Matching the volume per atom of TaMnAlCo (F-43m) to a target value through the strain along [110] under uniaxial stress

The aim is a volume per atom of 13.190 Å³ for TaMnAlCo (F-43m), within 0.006 Å³. The strain along [110] under uniaxial stress required is searched for with MACE-MPA-0 in MACE 0.3.16. No settings other than -0.75, 0, +0.75 and +1.5 % were considered in the runs.

At 0 %, the first run yields 13.099 Å³.

It is known that stretching a crystal usually gives it more volume. As the current value is too low, +1.5 % is run next and gives 13.187 Å³. This result lies within the tolerance, so no further runs are made.